Search among crystals that contain nitrogen for a crystal with the wanted effective hole mass

This search looks for a crystal with an effective hole mass of 0.61 mₑ, within 0.04 mₑ, among 15 crystals that contain nitrogen. Each candidate in turn gets an LDA calculation in VASP. Earlier calculations provide the following values of the minimum direct gap for the candidates.

```
candidate,minimum direct gap (eV)
ZnGeN2 (R-3m),1.054
GaB2PN2 (I-4m2),0.883
YAlN2 (I4_1/amd),0.997
Al2GaInN4 (P-42m),2.079
HfCdN2 (P3m1),1.292
ScAlInN3 (P3m1),2.142
ScGaN2 (Cm),2.057
ScAlGaN3 (P3m1),1.901
TiSiN2O (Cc),2.507
ScAlN2 (C2/m),1.579
Ga3AlN4 (Pm),2.604
InAlN2 (Cm),1.344
Th2SeN2 (I4/mmm),1.687
Hf5SiN8 (I-4),1.778
Si5GeN8 (Pm),4.219
```

Among crystals that contain nitrogen, a larger minimum direct gap mostly goes with a larger effective hole mass, according to earlier results. The search uses this to choose among the candidates.

First, we calculate Hf5SiN8 and obtain 1.45 mₑ.

This is too high, so the next candidate has a smaller minimum direct gap: GaB2PN2, at 0.883 eV. It gives 0.33 mₑ.

From a straight line through the two latest points, the target lies at a minimum direct gap of about 1.107 eV. Among the rest, ZnGeN2 with 1.054 eV is closest. It returns 0.62 mₑ.

This crystal matches the target of 0.61 mₑ, so no further candidate is needed.